A target substitution energy among point defects in crystals that contain boron

Calculations with PBEsol, run in the unnamed code, are used here to find which of 15 point defects in crystals that contain boron has a substitution energy of 1.14 eV, within a tolerance of 0.10 eV, testing one candidate at a time. The table below gives the distance to the site's neighbours for each candidate, taken from earlier calculations.

```
candidate   crystal structure                                                              defect  mean distance to neighbours (Å)
NbB2                   P6/mmm                                           V-doped, cell of 54 atoms                           2.3916
TiB                      Pnma                                          Nb-doped, cell of 32 atoms                           2.3868
AlInB2P4                 Amm2                                          Si-doped, cell of 32 atoms                           2.2747
NaPt3B                 P6/mmm                                          Pd-doped, cell of 30 atoms                           2.1628
Ru2B3                P6_3/mmc                                          Ga-doped, cell of 40 atoms                           2.3249
B3PC6N2                    P1                                           O-doped, cell of 48 atoms                           1.7435
LaBC                     I4mm                                          Lu-doped, cell of 24 atoms                           2.7030
Ni2B                   I4/mcm                                           C-doped, cell of 24 atoms                           2.1071
CaB3C3                    R3m                                           Y-doped, cell of 28 atoms                           2.7253
LuOs3B2                P6/mmm                                          Pt-doped, cell of 36 atoms                           2.2123
BC2N                   P222_1  P-doped, −0.8% biaxial strain in the (010) plane, cell of 32 atoms                           1.7509
SiB3                     Imma                                          Se-doped, cell of 64 atoms                           2.0592
LaRh3B                  Pm-3m                                           C-doped, cell of 40 atoms                           2.0709
ThWB4                    Cmmm                                          Ta-doped, cell of 24 atoms                           2.4480
In4BSb3As2                R3m                                          Sn-doped, cell of 30 atoms                           2.7970
```

In earlier results for point defects in crystals that contain boron, the distance to the site's neighbours and the substitution energy have mostly moved in opposite directions, so that a larger distance to the site's neighbours meant a lower substitution energy. The search follows this trend. First in line is Lu-doped LaBC, with a result of -0.27 eV. Since the value falls short, the search moves to Nb-doped TiB, whose distance to the site's neighbours of 2.3868 Å is smaller. It gives 0.04 eV. To bring the value up toward the target, we take C-doped Ni2B, with a smaller distance to the site's neighbours of 2.1071 Å. Its result is 2.21 eV. A linear estimate from the two latest results suggests a distance to the site's neighbours of roughly 2.2450 Å. Among those not yet tried, Si-doped AlInB2P4 is nearest, with 2.2747 Å. Its result is 1.10 eV. That result lies within the tolerance, which makes this crystal the one being sought. The search ends after four runs.